### Selecting from crystals of space group R3m by band gap

This section describes a search among 10 crystals of space group R3m for a band gap of 2.2 eV, within a tolerance of 0.1 eV. Each candidate was calculated in turn with r2SCAN as implemented in the unnamed plane-wave code. Below, the candidates are listed together with their formation energy from earlier calculations.

\begin{tabular}{lr}
\hline
candidate & formation energy (eV/atom) \\
\hline
NbSiC2 & 0.0239 \\
Zn2Cd2HgS5 & -0.7392 \\
MgO & -2.8489 \\
GaInBiP & -0.1870 \\
ZrHfC & -0.7701 \\
Zn2CdHgS4 & -0.7246 \\
MgZnSe2 & -1.1385 \\
Al2In3Sb5 & -0.2366 \\
AlIn4P5 & -0.4291 \\
Ga2B3As5 & -0.0310 \\
\hline
\end{tabular}

The choice is guided by earlier results for crystals of space group R3m: those with a higher formation energy mostly have a smaller band gap.

1. Starting with NbSiC2, we obtain a band gap of 0.0 eV.
2. The value lies below the target. A crystal with a lower formation energy is therefore next: MgZnSe2, whose formation energy is -1.1385 eV/atom. It gives 2.2 eV.

This crystal satisfies the target of 2.2 eV, which ends the search.